**Matching the Debye temperature of TiN (rock salt) to a target by changing the share of Ti replaced by In**

This section finds the share of Ti replaced by In that gives TiN (rock salt) a Debye temperature of 741.42 K. The tolerance is 20.00 K. PBEsol calculations in VASP 6.6.1 are used. Only the settings 0, 25, 50, 75 and 100 % can be used.

The first run, at 75 %, gives 499.77 K. The value is too low, and the direction is not yet known. A run at 25 % gives 742.36 K.

That is close enough to 741.42 K. No further runs are needed. For exactly 741.42 K, interpolation between runs gives a setting of about 25.2 %.